At what pressure does the lattice parameter a of Cs2CaSnBr6 (P4/mmm) equal 5.7097 Å to within 0.0100 Å? This is determined by SevenNet-l3i5 calculations in SevenNet 0.13.0. Calculations are available only at the following settings: 0, 0.5, 1 and 2 GPa.

The first run, at 0 GPa, gives 5.8356 Å. The current result is too high, and pressure usually shortens the lattice parameters. The search therefore moves to 1 GPa. Result: 5.7450 Å. The previous step did not go far enough, so the setting is moved on in the same direction, to 2 GPa. This gives 5.6729 Å. Settings 1 GPa and 2 GPa are adjacent, and the target 5.7097 Å falls between their results. Neither lies within the tolerance. Closest setting: 1 GPa, with 5.7450 Å. Estimated setting for the target, by linear interpolation: about 1.49 GPa.